Among 8 crystals of space group P-4m2, I want the one whose density of states near the Fermi level comes to 0.18 states/eV per atom within 0.02 states/eV per atom. The density of states near the Fermi level is calculated with revPBE in FLEUR, candidate by candidate. I did not relax the structures with the method used for these numbers. They were relaxed with PBEsol first.

I already have the mean atomic mass for each of them:

| candidate | mean atomic mass (u) |
|---|---|
| GeSn2C | 80.52 |
| HfAlTlBi2 | 165.56 |
| SiGe2C | 46.34 |
| HfAlTlAs2 | 111.94 |
| TaSiGe2 | 88.57 |
| ZrSiGe2 | 66.14 |
| SiGe2Pb | 95.14 |
| ZrSnSe4 | 87.64 |

My choice follows earlier results for crystals of space group P-4m2, in which a higher mean atomic mass mostly came with a higher density of states near the Fermi level. Run 1 is SiGe2C, giving 0.06 states/eV per atom. Below target, so I go to GeSn2C, with a higher mean atomic mass of 80.52 u, and get 0.16 states/eV per atom. This is the crystal I was looking for, and the search ends after two runs.